We want to find, among 8 films with (001) faces that contain oxygen, one with an electron affinity of 2.3 eV give or take 0.1 eV. Each candidate is calculated in turn using Quantum ESPRESSO with WC. We started from structures that had been relaxed with r2SCAN. Each candidate's band gap is known from previous calculations and is listed below.

| candidate | crystal structure | film | band gap (eV) |
|---|---|---|---|
| Ta2O5(001) | C2/c | 8.0 Å | 3.05 |
| ZnWO4(001) | P2/c | 12.3 Å | 2.75 |
| BiPO4(001) | Cmcm | 10.8 Å | 3.85 |
| MgO(001) | rock salt | 6.3 Å | 3.59 |
| MoPbO4(001) | I4_1/a | 12.0 Å | 2.66 |
| CaMoO4(001) | I4_1/a | 5.7 Å | 3.63 |
| HfMoN2O2(001) | C2/m | 13.0 Å | 1.22 |
| SrZrO3(001) | Pnma | 8.6 Å | 3.52 |

Earlier results for films with (001) faces that contain oxygen show that those with a larger band gap mostly have a smaller electron affinity. This guides which candidate to try next.

Our first calculation is for MgO(001), with a result of 1.6 eV. Since we fell short, the next choice is Ta2O5(001), with a smaller band gap of 3.05 eV. Its result is 5.3 eV. From the last two results, a linear estimate gives a band gap of about 3.49 eV. SrZrO3(001), at 3.52 eV, is the closest remaining candidate, and the calculation gives 2.3 eV. Since the value is within the tolerance, this is the crystal the search was meant to find.